The question is which of 9 crystals of four elements has a formation energy of -2.9720 eV/atom, within 0.1000 eV/atom. We calculate the formation energy with PBEsol in VASP 6.6.1, one candidate at a time. Below are the values of mean nearest-neighbour distance for all candidates, as obtained in earlier calculations.

```
candidate    structure  mean nearest-neighbour distance (Å)
NaLaZr2O6         Imm2                                 2.14
Zr3HfTi2N4          Cm                                 2.14
AlGa2In2Sb5      I-4m2                                 2.70
Ca2VFeO6        P4/mmm                                 2.00
Ta2CrCN2         P-6m2                                 2.14
LaScB2O6           R-3                                 1.56
ZrHfSi2O8         Imm2                                 1.81
BaNa4S2Cl2      P4/mmm                                 2.77
LaEuP2O8         I-4m2                                 1.69
```

A useful guide comes from earlier results for crystals of four elements: where the mean nearest-neighbour distance is larger, the formation energy is mostly higher as well.

The search begins with Ca2VFeO6, with a formation energy of -2.4943 eV/atom. Since the value is too high, we picked ZrHfSi2O8, which has a smaller mean nearest-neighbour distance of 1.81 Å. The result is -3.0279 eV/atom. This is within the tolerance, so this crystal is the one sought.